The band gap of Rb2S (antifluorite) is to be brought to 2.08 eV, within 0.01 eV, by a suitable choice of biaxial strain in the (001) plane. The calculations use PBE+D3(BJ) in CP2K. Runs are possible at -1.6, -0.8, 0, +0.8 and +1.6 %, and not at any setting in between.

Starting at 0 %, the calculation gives 2.06 eV.
This is too low. With only one run, the direction is not yet known, so a second run is made at +1.6 %. It gives 1.99 eV.
A straight line through the last two runs reaches the target at about -0.46 %. The nearest available setting is -0.8 %, which gives 2.08 eV.
Since this falls within the tolerance, the search is complete after three runs.